Which of 10 crystals of space group Pmmn has a band gap of 2.263 eV, within 0.100 eV? To answer this, the band gap is calculated candidate by candidate at the LAK level using VASP. The crystal structures had previously been relaxed with PBEsol. Each candidate is listed below together with its mean atomic mass, which is known beforehand.

| candidate | mean atomic mass (u) |
|---|---|
| Nb2O5 | 37.97 |
| Ta2S5 | 74.60 |
| NiSi | 43.39 |
| HfTiO4 | 48.39 |
| V2O5 | 25.98 |
| Ag3Au | 130.15 |
| WMoSi4 | 65.36 |
| ScInN2 | 46.95 |
| FeNi | 57.27 |
| GaInSb2 | 107.02 |

Earlier results for crystals of space group Pmmn indicate that those with a higher mean atomic mass mostly have a smaller band gap, and this trend guides the choice of candidates. The first candidate, WMoSi4, gives a band gap of 0.000 eV. The result is below the target, so V2O5, with a lower mean atomic mass of 25.98 u, is calculated next and gives 2.296 eV. The target is reproduced within the tolerance, and this crystal is accordingly selected.